# Crystals that contain copper with a given phonon-limited resistivity at 300 K

Among 16 crystals that contain copper, one with a phonon-limited resistivity at 300 K of 23.3 μΩ cm within 0.7 μΩ cm is sought. r2SCAN calculations in the unnamed code treat one candidate at a time.

Earlier calculations give the Drude plasma energy of each candidate, listed below.

| candidate | structure | Drude plasma energy (eV) |
|---|---|---|
| SrCuAgGe2 | I-4m2 | 5.586 |
| AlNiCu2 | P4/mmm | 6.533 |
| Cu2Rh | CdI2 type | 6.795 |
| AlCu2Ag | P4mm | 8.215 |
| Ta3Cu2 | I4/mmm | 4.571 |
| In4CuAu | P4/mmm | 7.448 |
| Cu2Pt | cubic Laves | 6.461 |
| Al2Cu | P-3m1 | 7.706 |
| Cu3Au | I4/mmm | 8.244 |
| Cu3Au | Cu3Au type | 7.599 |
| CuPt2 | I4/mmm | 6.805 |
| LaCu2 | P6/mmm | 5.259 |
| InCuPd2 | P4/mmm | 5.061 |
| Cu3Ge | I4/mmm | 7.263 |
| InCuSn | half-Heusler | 7.646 |
| InCu2 | P4/nmm | 9.409 |

Within crystals that contain copper, earlier data link a higher Drude plasma energy with a lower phonon-limited resistivity at 300 K in most cases. This guides the choice, and the rule is not applied beyond crystals that contain copper.

Starting with Cu3Au (I4/mmm), the calculated phonon-limited resistivity at 300 K is 2.6 μΩ cm. The result falls short of the target. Next is Ta3Cu2, whose Drude plasma energy is lower at 4.571 eV, and it gives 23.7 μΩ cm. This matches the target of 23.3 μΩ cm within the tolerance, so the crystal is the one looked for.